Suppose we want the maximum zone-centre phonon frequency without LO shift of KLiTe2 (P6_3/mmc) to be 200.7 cm⁻¹, within 2.0 cm⁻¹. At which pressure does this happen? We find out through calculations with PW91, run in SIESTA. Only 0, 1.5, 3 and 6 GPa are available as settings for the runs, and any answer must be chosen from among them.

At 6 GPa, the starting point of the search, the result is 271.9 cm⁻¹. Since the first run sat at the edge of the available settings and its value was too high, all remaining candidates lie on one side. Of these, 1.5 GPa comes next, and it gives 195.6 cm⁻¹. The target now lies between the results at 1.5 GPa and 6 GPa, so the next run is at 3 GPa, which lies between them. It gives 205.2 cm⁻¹. The target 200.7 cm⁻¹ lies between the results for 1.5 GPa and 3 GPa, which are neighbouring settings, yet neither result falls within the tolerance. The closer of the two is 3 GPa, with 205.2 cm⁻¹. A straight line between the two results would reach the target at about 2.3 GPa.

It helps to see the runs side by side, so the table that follows collects them in the order we ran them.

\begin{tabular}{lr}
\hline
pressure (GPa) & max. phonon at Γ, no LO shift (cm⁻¹) \\
\hline
6 & 271.9 \\
1.5 & 195.6 \\
3 & 205.2 \\
\hline
\end{tabular}